# The electron affinity of films with (010) faces that contain antimony: locating a target value

The question to be answered is which of 8 films with (010) faces that contain antimony has an electron affinity of 3.943 eV, within 0.010 eV. The electron affinity is calculated for one candidate at a time with PBEsol in GPAW 26.7.0. All structures used here had been relaxed beforehand, with r2SCAN. Earlier calculations give the band gap of the candidates, which is tabulated below.

| candidate | crystal structure | film | band gap (eV) |
|---|---|---|---|
| Al3SbPN(010) | Cm | 3.6 Å | 1.8 |
| Ga2In2SbAs3(010) | Cm | 10.6 Å | 0.7 |
| GaIn2SbAs2(010) | Imm2 | 12.9 Å | 0.6 |
| Al2GaSb3(010) | Imm2 | 19.6 Å | 0.7 |
| Ga4Sb3As(010) | Cm | 8.5 Å | 0.7 |
| AlIn2Sb2As(010) | Imm2 | 19.8 Å | 0.3 |
| Al2GaSb2As(010) | Imm2 | 19.1 Å | 0.5 |
| AlIn2Sb3(010) | Imm2 | 20.3 Å | 0.6 |

The selection is guided by earlier results for films with (010) faces that contain antimony, in which a larger band gap mostly accompanies a smaller electron affinity. Al2GaSb2As(010) is calculated first. The result is 4.143 eV. This is too high, so a crystal with a larger band gap is taken next: Al2GaSb3(010), whose band gap is 0.7 eV. It gives 3.936 eV. The crystal sought has thus been found, after two runs.